Required strain along [100] under uniaxial stress for a given uniaxial stress of Ni3Pd3Si2Ge (Pm)

I want to know at what strain along [100] under uniaxial stress the uniaxial stress of Ni3Pd3Si2Ge (Pm) comes to 1.556 GPa, within 0.400 GPa, and I determine this from PBEsol calculations run in VASP. The settings open to me are -3, -1.5, +1.5 and +3 %. Nothing in between can be run.

At −1.5 % the result is −1.863 GPa.
Status: the value is too low. From physics, more stretching needs more tensile stress. I therefore ran +3 % next, which returned 3.310 GPa.
A linear estimate from the last two points puts the target near +1.5 %. I ran the closest setting, +1.5 %, and got 1.810 GPa.
That is within tolerance, so I stopped there.